This search covers 13 crystals of three elements. The target is a mean nearest-neighbour distance of 2.67 Å, within 0.03 Å, calculated with r2SCAN in VASP 6.6.1 for one candidate at a time.

For all candidates the mean atomic mass is known in advance, as listed here.

| candidate | mean atomic mass (u) |
|---|---|
| TaW2N3 (Amm2) | 98.4 |
| TaW3Mo2 (Amm2) | 154.1 |
| AlSiP (R3m) | 28.7 |
| ZrZnO3 (I4/mcm) | 40.9 |
| ScNbO4 (I4_1/a) | 33.6 |
| Sr3Sn2O7 (Cmcm) | 51.0 |
| NaNbN2 (R-3m) | 36.0 |
| FeCoNi2 (P4mm) | 58.0 |
| ZnCO3 (R-3c) | 25.1 |
| Ga2PdPt (P4/mmm) | 110.2 |
| AlGa5As6 (C222) | 68.8 |
| Co2NiS4 (spinel) | 43.5 |
| YTlAu2 (Heusler) | 171.8 |

Previous calculations on crystals of three elements show a tendency for the mean nearest-neighbour distance to be larger when the mean atomic mass is higher, and this informs the selection.

For the first candidate, ZnCO3, the mean nearest-neighbour distance is found to be 1.45 Å. The value lies below the target. The next candidate has a higher mean atomic mass: YTlAu2, at 171.8 u, which gives 3.05 Å. The last two results, joined by a straight line, point to a mean atomic mass near 137.0 u. The closest remaining candidate, TaW3Mo2 (154.1 u), gives 2.74 Å. The value lies above the target. The next candidate has a lower mean atomic mass: Ga2PdPt, at 110.2 u, which gives 2.68 Å. With the target at 2.67 Å, this result is close enough, and the search concludes with this crystal.